### Locating a prescribed density among crystals that contain cadmium

Among 9 crystals that contain cadmium, a crystal is sought whose density lies within 0.100 g/cm³ of 5.138 g/cm³. The density is obtained candidate by candidate from PET-OMAD-S calculations in UPET 0.3.1.

The known values of mean atomic mass for the candidates are collected in the table below.

| candidate | mean atomic mass (u) |
|---|---|
| Zn5CdTe2Se3S (Cm) | 80.3 |
| Cd4SeS3 (Pm) | 78.1 |
| Al5Cd (P2/m) | 41.2 |
| CdCu2Ag (P4/mmm) | 86.8 |
| CdSnSeS (R3m) | 85.5 |
| Zn2Cd2Te3Se (R3m) | 102.2 |
| CdHgS2 (Cm) | 94.3 |
| TiCd (P4/nmm) | 80.1 |
| Al4CdO7 (C2/c) | 27.7 |

For crystals that contain cadmium, a higher mean atomic mass has mostly been accompanied by a higher density in earlier results. This relation is used to direct the search.

1. The first candidate is Al4CdO7, whose density comes out as 3.757 g/cm³.
2. Because the result is too low, a candidate with a higher mean atomic mass followed, namely Al5Cd with 41.2 u. The calculated value is 3.973 g/cm³.
3. The last result is too low, so a crystal with a higher mean atomic mass was taken next: Cd4SeS3, with a mean atomic mass of 78.1 u. It gave 5.080 g/cm³.

As this agrees with the target of 5.138 g/cm³, the crystal in question is the one sought, found after three runs.